Our question concerns ZnCdSn2O4 (P4mm): what pressure brings its lattice parameter c to 15.2708 Å, give or take 0.0800 Å? To find out, we run PBE+D3(BJ) calculations in VASP 6.6.1. Only 0, 1.5, 3 and 6 GPa are available as settings for the runs, and any answer must be chosen from among them.

A first run at 0 GPa gives a value of 16.2528 Å. Since the value is too high and pressure usually shortens the lattice parameters, there is no need to test settings on the other side. The next run, at 3 GPa, produces 15.2940 Å. This lies within the tolerance of the target, so the search ends here.